Target: a formation energy of −2.9891 eV/atom, within 0.1000 eV/atom, among 11 crystals that contain tin. Each candidate is calculated in turn using SevenNet-l3i5 in SevenNet 0.13.0.

Earlier calculations give the following volume per atom for each candidate.

```
candidate          structure  volume per atom (Å³)
Ba2SnPbO6               I4/m                  15.6
Si2GeSnO8                 C2                  16.3
MgSnN2                  P3m1                  14.5
Hf3SnO8                 Immm                  12.7
Cs2SnI3Br3               R3m                  44.2
SnPbO3      cubic perovskite                  14.0
Ba2TiSnO6               Pmm2                  14.0
SrCaHfSnO6             F-43m                  13.8
Ge5Sn3                 P-43m                  27.6
V6InSn                  Pm-3                  15.5
BaSn2PbO6             P4/mmm                  14.4
```

Earlier results suggest that, within crystals that contain tin, the formation energy is mostly higher where the volume per atom is larger. This informs the next choice.

Candidate one is BaSn2PbO6: −1.7645 eV/atom.

That is too high. The next candidate has a smaller volume per atom: SrCaHfSnO6 (13.8 Å³), which gives −2.7335 eV/atom.

The last result is too high, so a crystal with a smaller volume per atom comes next: Hf3SnO8, at 12.7 Å³. It gives −3.0493 eV/atom.

Close enough to −2.9891 eV/atom, so this crystal is the one looked for.